### Target minimum direct gap of SnPbO3 (cubic perovskite) and the corresponding pressure

This memo sets out a search for the pressure giving SnPbO3 (cubic perovskite) a minimum direct gap of 2.253 eV within 0.030 eV, using LDA calculations in GPAW 26.7.0. All structures were first relaxed at the r2SCAN level. The settings that can be calculated are 0, 2.5, 5 and 7.5 GPa. Values in between cannot be run.

At 0 GPa the result is 2.068 eV. The initial run was made at a limit of the range, and its value is below the target. With only one side left to explore, the next run is 5 GPa. The result is 2.467 eV. On a linear estimate the target lies at roughly 2.3 GPa, so the next run was at 2.5 GPa. It gives 2.273 eV. That lies within tolerance, and no further runs are needed.